This search covers 11 crystals that contain iridium. The target is a density of states near the Fermi level of 0.39 states/eV per atom, within 0.04 states/eV per atom, calculated with PW91 in SIESTA 5.4.2 for one candidate at a time. Before these calculations, the structures were relaxed with PBEsol, which is not the method used here. The following table lists the mean atomic mass of each candidate, which is already known.

```
candidate          mean atomic mass (u)
Ta4Fe2IrOs (R-3m)                152.24
ZrIrSi3 (I4mm)                    73.54
CuIr (C2/m)                      127.88
PtIrSiGe (Pmn2_1)                122.00
TiCoIr2 (P4mm)                   122.81
CaIrSi3 (I4mm)                    63.31
IrRu (WC type)                   146.64
CoIr2 (CdI2 type)                147.79
CuIr (R-3m)                      127.88
NiPtIr2Si4 (Pm)                   93.82
BaSrIrO4 (I4mm)                   68.74
```

Within crystals that contain iridium, earlier data show that crystals with a higher mean atomic mass mostly also have a higher density of states near the Fermi level. This is used to direct the search.

1. The search begins with CuIr (C2/m). Its density of states near the Fermi level is calculated as 1.28 states/eV per atom.
2. The value lies above the target. The next candidate has a lower mean atomic mass: CaIrSi3, at 63.31 u, which gives 0.37 states/eV per atom.

This crystal fulfils the requirement. No further candidates are examined.